# Finding the biaxial strain in the (0001) plane that gives VMo3SeS7 (P3m1) a wanted mean nearest-neighbour distance

Calculations with rev-vdW-DF2 in VASP 6.6.1 are used to determine the biaxial strain in the (0001) plane at which the mean nearest-neighbour distance of VMo3SeS7 (P3m1) comes to 2.399 Å, within a tolerance of 0.001 Å. The settings available for the runs are limited to -1.5, -1, -0.5 and 0 %.

A first calculation at 0 % returns 2.407 Å. The result up to this point is too high. It is known that stretching a crystal usually moves its atoms apart, so the setting has to be shifted accordingly, and with -1 % the calculation gives 2.399 Å. That is within the tolerance around the target of 2.399 Å, which brings the search to an end.